**Change in volume per atom of WSi2 (I4/mmm) as a function of pressure**

Task: find the pressure at which WSi2 (I4/mmm) has a change in volume per atom of -2.1 %, within 0.3 %. The runs use PET-MAD-S 1.6 in UPET 0.3.1. We can run the calculation at 5, 10, 15 and 20 GPa only.

We begin at 20 GPa and get -7.7 %.

Run one used an end setting and came out too low. That leaves settings on one side only. Next is 15 GPa, which gives -6.1 %.

The last two runs give a straight line. It reaches the target at about 2.5 GPa. We run at 5 GPa, the nearest setting, and get -2.3 %.

This meets the target -2.1 %. No further runs are needed.